### Ti2Nb2VN5 (I4mm): finding the biaxial strain in the (100) plane that gives a chosen in-plane stress

The aim here is to find the biaxial strain in the (100) plane that gives Ti2Nb2VN5 (I4mm) an in-plane stress of 8.460 GPa, within 0.900 GPa. I ran the calculations with PET-OMat-S in UPET 0.3.1. The settings are limited to -2, -1, +1 and +2 %, so any run has to use one of them.

The first run, at +1 %, gave 4.512 GPa. At this point the result was too low. It is known that more stretching needs more tensile stress, and that told me which side to search on. The next setting was +2 %, with a result of 8.590 GPa. Since this lies within the tolerance, no further runs were needed. The search took two runs in total. By interpolating between the runs, I place the exact target of 8.460 GPa at about +1.97 %.